The search covers 9 crystals that contain gallium, with a target effective electron mass of 0.214 mₑ and a tolerance of 0.010 mₑ. Calculations are made with PBEsol in VASP, one candidate at a time.

From previous calculations, the minimum direct gap is available for each candidate. These values are given below.

```
candidate   structure  minimum direct gap (eV)
Ga4As3P            Pc                      0.7
YGaIn2N4          I-4                      1.2
Al3Ga2P5          R3m                      1.9
Li2AlGaO4        C2/m                      5.0
AlGa3In4N8        P-4                      0.6
AlGaTlP3         Imm2                      0.8
AlGa2InP4          Pm                      1.5
Ga2HgTe4          I-4                      0.7
GaIn2P3            Cm                      0.7
```

Earlier results for crystals that contain gallium show that those with a larger minimum direct gap mostly have a larger effective electron mass. This is used to guide the choice of candidates.

First, Ga2HgTe4 is calculated. Its effective electron mass is 0.079 mₑ.

This is too low, so a crystal with a larger minimum direct gap is taken next: Al3Ga2P5, with 1.9 eV. It gives 0.339 mₑ.

A linear estimate from the last two results places the target near a minimum direct gap of 1.3 eV. The closest remaining candidate, YGaIn2N4 at 1.2 eV, yields 0.220 mₑ.

This matches 0.214 mₑ within the tolerance, so the search is concluded with this crystal.